Searching among films with (10-10) faces for a given electron affinity

Which of 14 films with (10-10) faces has an electron affinity of 3.690 eV, within 0.100 eV? The electron affinity is calculated for one candidate at a time with PBE in GPAW 26.7.0. Earlier calculations provide the band gap for all candidates, shown in the table.

| candidate | crystal structure | film | band gap (eV) |
|---|---|---|---|
| GaSb(10-10) | wurtzite | 15.2 Å | 0.43 |
| BP(10-10) | wurtzite | 11.1 Å | 0.56 |
| Al6As5P(10-10) | P31m | 6.0 Å | 1.04 |
| MgCdSe2(10-10) | P6_3mc | 11.2 Å | 1.19 |
| AlAuO2(10-10) | P6_3/mmc | 5.1 Å | 0.34 |
| Mg3Cd3Te2SeS3(10-10) | P31m | 13.0 Å | 1.77 |
| K2Si2Pb2O7(10-10) | P-3 | 9.9 Å | 3.15 |
| CuCl(10-10) | wurtzite | 13.2 Å | 1.10 |
| HgS(10-10) | wurtzite | 3.7 Å | 0.96 |
| LiI(10-10) | wurtzite | 4.0 Å | 4.77 |
| Zn3Cd3TeSe3S2(10-10) | P31m | 12.6 Å | 1.52 |
| MgTe(10-10) | P6_3mc | 12.0 Å | 1.92 |
| AlP(10-10) | wurtzite | 10.1 Å | 1.84 |
| LiCl(10-10) | wurtzite | 3.4 Å | 6.00 |

In earlier results for films with (10-10) faces, band gap and electron affinity have mostly moved in opposite directions, a larger band gap going with a smaller electron affinity. This helps decide which candidate to try. Starting with Mg3Cd3Te2SeS3(10-10), the electron affinity comes out at 4.181 eV. Too high, so MgTe(10-10) is tried next, with a larger band gap of 1.92 eV. Its result is 3.671 eV. This crystal is the one that was looked for, so the search ends after two runs.